## The biaxial strain in the (0001) plane at which HfSe2 (CdI2 type) reaches a set in-plane stress

At which biaxial strain in the (0001) plane does the in-plane stress of HfSe2 (CdI2 type) come to -2.340 GPa, within 0.400 GPa? The search answers this with LDA calculations in SIESTA 5.4.2. Calculations are available only at -3, -1.5, +1.5 and +3 %.

The starting point is -3 %. There the value is -4.575 GPa. A result that is too low calls for a change of setting. The change is chosen because more stretching needs more tensile stress. +1.5 % is taken next. It yields 2.166 GPa. A linear estimate gives about -1.5 %. The run is made at -1.5 %, as close as the settings allow. The result is -2.295 GPa. This value is close enough to the target. The search is complete.